### Films with (11-20) faces and the search for a wanted ionisation energy

The task is to find, among 13 films with (11-20) faces, a crystal with an ionisation energy of 4.58 eV within 0.07 eV. We use PBEsol in the unnamed code and treat the candidates one by one.

Earlier calculations give the band gap of each candidate, as the following table lists.

| candidate | crystal structure | film | band gap (eV) |
|---|---|---|---|
| Al4GaSb5(11-20) | R3m | 4.3 Å | 1.3 |
| Ga2AsP(11-20) | P3m1 | 7.8 Å | 1.5 |
| Al4PN3(11-20) | P3m1 | 8.2 Å | 0.9 |
| ZnS(11-20) | R3m | 5.7 Å | 2.7 |
| Ge2Sn(11-20) | P3m1 | 6.3 Å, H-capped | 0.9 |
| ZnSnTeSe(11-20) | R3m | 10.2 Å | 1.0 |
| CaCu2S2(11-20) | P-3m1 | 7.7 Å | 1.3 |
| Al2Ga3As5(11-20) | R3m | 4.0 Å | 1.6 |
| CdSnO3(11-20) | R-3 | 11.0 Å | 1.1 |
| Sc6TeO12(11-20) | R-3 | 9.2 Å | 3.2 |
| Al2GaIn2As5(11-20) | R3m | 4.1 Å | 1.6 |
| Zn2Cd3Se2S3(11-20) | R3m | 4.0 Å | 2.2 |
| Zn5Se2S3(11-20) | R3m | 3.9 Å | 2.8 |

Within films with (11-20) faces, a crystal with a larger band gap mostly also has a higher ionisation energy, according to earlier results. The choice of the next candidate rests on this.

We begin with Zn2Cd3Se2S3(11-20), which gives 5.92 eV.

We are above the target and move to Ge2Sn(11-20), whose band gap of 0.9 eV is smaller. This gives 4.59 eV.

Here the result agrees with the target of 4.58 eV, which identifies this crystal as the one sought.